We look for the strain along [100] under uniaxial stress that gives CaSO4 (Cmcm) a uniaxial stress of -1.352 GPa, to within 0.200 GPa. Each run is an LDA calculation in CP2K. Only a limited set of settings is available. It consists of -1.6, -0.8, +0.8 and +1.6 %.

Run one is at -1.6 %. It yields -2.643 GPa. Our value is too low. Because more stretching needs more tensile stress, the search moves toward +0.8 %. That run gives 1.023 GPa.

Next comes a linear estimate. The last two runs point to about -0.75 %. At -0.8 %, the closest setting, the result is -1.326 GPa. Close enough. The target of -1.352 GPa is reached, and the search ends after three runs.